Search over 14 crystals of space group P-3m1. Target shear modulus: 73.0 GPa within 5.0 GPa. Each candidate is a separate PET-OMat-S calculation in UPET. Table of formation energies, one per candidate, from earlier calculations:

```
candidate   formation energy (eV/atom)
VMo3N4                         −0.6588
Hg2SnTe2Se                     −0.1162
Zr2Nb4C3                       −0.5334
Ni2Bi3                          0.1502
CrGeTe2                        −0.0150
CuAgSb2                         0.0564
TlIr2Pb2                        0.3537
Zr4Sn2CN                       −1.0082
FeAuTe2                         0.0620
CuPtSn2                        −0.3240
BaSrIn4P4                      −0.5979
Al3Co2                         −0.4456
Sc5FeN6                        −1.6033
Ni2IrSi6                       −0.3930
```

Earlier results for crystals of space group P-3m1 show a trend. Those with a higher formation energy mostly have a lower shear modulus. This guides the choice of the next candidate. CuAgSb2 is calculated first. It gives 16.8 GPa. The value is too low, so the search moves to a lower formation energy. Al3Co2 has −0.4456 eV/atom, and its result is 74.9 GPa. This is the crystal that was looked for. The search ends here.